Finding the pressure that gives ZrZn2 (cubic Laves) a chosen density

At which pressure does the density of ZrZn2 (cubic Laves) reach 7.769 g/cm³, to within 0.020 g/cm³? Calculations with PBEsol in VASP are used to find out. Only the settings 0, 2.5, 5 and 7.5 GPa are available for calculation.

We begin at 0 GPa, which gives 7.624 g/cm³.

The value so far is too low. Since pressure raises the density, the next setting to try is 2.5 GPa, which gives 7.780 g/cm³. The result falls within the tolerance, so no further runs are needed. In all, two runs were made.